# The maximum zone-centre phonon frequency without LO shift of crystals of space group P4/mmm and the choice of a crystal

Among 11 crystals of space group P4/mmm, we look for one whose maximum zone-centre phonon frequency without LO shift is 638.54 cm⁻¹, to within 10.00 cm⁻¹. Each candidate is calculated in turn with CHGNet 0.3.0, using the chgnet package. Previous calculations provide the mean nearest-neighbour distance for all candidates. They are shown in the table that follows.

| candidate | mean nearest-neighbour distance (Å) |
|---|---|
| Ba2NbFeO6 | 2.180 |
| Ba2BiSbO6 | 2.296 |
| BaSnSO2 | 2.394 |
| BaCaSn2O6 | 2.231 |
| Ca2NbVO6 | 2.109 |
| VRuBi2O6 | 2.119 |
| AlFeBi2O6 | 2.061 |
| La2TiVO6 | 2.121 |
| PbSbNO2 | 2.220 |
| MoTeO6 | 1.919 |
| La2YAlO6 | 2.118 |

For crystals of space group P4/mmm, previous results indicate that the mean nearest-neighbour distance and the maximum zone-centre phonon frequency without LO shift tend to move in opposite directions, those with a larger mean nearest-neighbour distance mostly having a lower maximum zone-centre phonon frequency without LO shift. We use this to pick candidates.

For VRuBi2O6, the first candidate, the calculation gives a maximum zone-centre phonon frequency without LO shift of 706.55 cm⁻¹.

This is too high, so the next candidate should have a larger mean nearest-neighbour distance: Ba2NbFeO6, with a mean nearest-neighbour distance of 2.180 Å. It gives 643.67 cm⁻¹.

With this, the crystal that matches the target of 638.54 cm⁻¹ has been found.